For SiGeSn2 (P-4m2), the biaxial strain in the (001) plane was sought at which the calculated density equals 4.87 g/cm³ within 0.01 g/cm³. All runs used PBEsol in Quantum ESPRESSO. Only the settings 0, +1.2, +2.4 and +3.6 % were accessible in the calculations.

Starting at +2.4 %, the calculation yields 4.92 g/cm³. The value obtained so far is too high. Since stretching a crystal usually lowers its density, the next run uses +3.6 %, which gives 4.87 g/cm³. This lies within the tolerance, so the search ends here.